# Finding the pressure that sets the minimum direct gap of GaCuCl4 (Cmmm)

Question: at which pressure does the minimum direct gap of GaCuCl4 (Cmmm) reach 0.394 eV, within 0.020 eV? We answer this with PBEsol calculations in FLEUR MaX-R8.1. Runs are only possible at 0, 2, 4, 6 and 8 GPa.

The search begins at 0 GPa, with a result of 0.180 eV. The opening run used one end of the settings. Its value is below what we want. Only the settings on one side can help now. With 4 GPa, the result is 0.342 eV. Drawing a straight line through the last two results gives about 5.3 GPa. The next run is at 6 GPa, the nearest option. The result is 0.436 eV. No setting reaches the target of 0.394 eV. The results for 4 GPa and 6 GPa lie on either side of it. Neither is within the tolerance. The closest is 6 GPa, with 0.436 eV. A straight line between the two results reaches the target at about 5.1 GPa.